The task was to identify which of 9 crystals that contain antimony has a maximum zone-centre phonon frequency without LO shift of 406 cm⁻¹ within 8 cm⁻¹. The maximum zone-centre phonon frequency without LO shift was computed successively for individual candidates with PBEsol in GPAW 26.7.0. For each candidate, the mean nearest-neighbour distance is already available from earlier calculations and is given in the table below.

```
candidate              mean nearest-neighbour distance (Å)
TiNiSb (half-Heusler)                                2.540
ZnAlSbTe (R3m)                                       2.623
LuPtSb (half-Heusler)                                2.793
GaBSb2 (P3m1)                                        2.374
MgPtSb (half-Heusler)                                2.716
AlIn2Sb2P (Cm)                                       2.531
Ca2SbCl (P3m1)                                       2.868
SrCdSbF (P4/nmm)                                     2.710
In5Sb2As3 (Imm2)                                     2.663
```

For crystals that contain antimony, earlier results indicate that the maximum zone-centre phonon frequency without LO shift is mostly lower where the mean nearest-neighbour distance is larger. The search made use of this relation.

For TiNiSb, the first candidate, the calculation yields 231 cm⁻¹. With the value below the target, the search moved to GaBSb2, a crystal with a smaller mean nearest-neighbour distance (2.374 Å), which gives 542 cm⁻¹. To lower the result, we selected a crystal with a larger mean nearest-neighbour distance: AlIn2Sb2P, at 2.531 Å. Its calculation yields 406 cm⁻¹. This crystal thus satisfies the target of 406 cm⁻¹ within the tolerance and is the one sought.